The search covers 17 crystals of space group P-6m2, with the goal of a longitudinal speed of sound of 6.8 km/s to within 0.2 km/s. Candidates are calculated one by one with PBEsol as implemented in the unnamed plane-wave code. For all candidates, the mean atomic mass is available in advance, as shown below.

```
candidate,mean atomic mass (u)
NbRuMoC,75.48
InCu2Sn,90.16
Ta3V2N5,71.48
Ca3SiTe,55.18
Sc2AlGaO6,28.26
Nb4Se3S,80.07
VRuGe,74.88
HfTiGe2,92.90
ZrNb2MoN4,53.63
InAu2Sn,156.87
ZrTaCu2,99.82
BaAs,106.13
ZrNbRuC,74.30
TaNb3N4,64.46
SrCdSi,76.04
InAg6Sn,110.09
Ti4InSnC2,56.13
```

Earlier results for crystals of space group P-6m2 show that those with a higher mean atomic mass mostly have a lower longitudinal speed of sound. This guides the choice of candidates. The first candidate is InAu2Sn, whose longitudinal speed of sound comes out as 3.2 km/s. The result lies below the target, so the search turns to ZrTaCu2, whose mean atomic mass of 99.82 u is lower. Its calculated value is 4.3 km/s. Because the last result is too low, the search moves to a crystal with a lower mean atomic mass, namely Ti4InSnC2 (56.13 u). The result is 6.7 km/s. That result is within the tolerance, so this is the crystal that was sought.